We search 11 crystals of two elements for a minimum direct gap of 3.1 eV within 0.2 eV, calculating each candidate separately with G0W0@PBEsol in VASP. The crystal structures come from an earlier relaxation with r2SCAN.

Each candidate comes with a known mean atomic mass, listed below.

| candidate | mean atomic mass (u) |
|---|---|
| HgTe (P3_121) | 164.09 |
| KBr (rock salt) | 59.50 |
| GeC (P3m1) | 42.32 |
| SiGe5 (P3m1) | 65.21 |
| NaBr (rock salt) | 51.45 |
| LiBr (rock salt) | 43.42 |
| RbBr (rock salt) | 82.69 |
| CdTe (zinc blende) | 120.00 |
| TiO2 (I4_1/amd) | 26.62 |
| BaTe (rock salt) | 132.47 |
| Li2O (antifluorite) | 9.96 |

Earlier results for crystals of two elements show that those with a higher mean atomic mass mostly have a smaller minimum direct gap. This guides the choice among the candidates.

The first candidate is KBr, with a minimum direct gap of 7.0 eV.

The result exceeds the target. We pick BaTe, with a higher mean atomic mass of 132.47 u, and obtain 3.0 eV.

With this result inside the tolerance, the search is complete.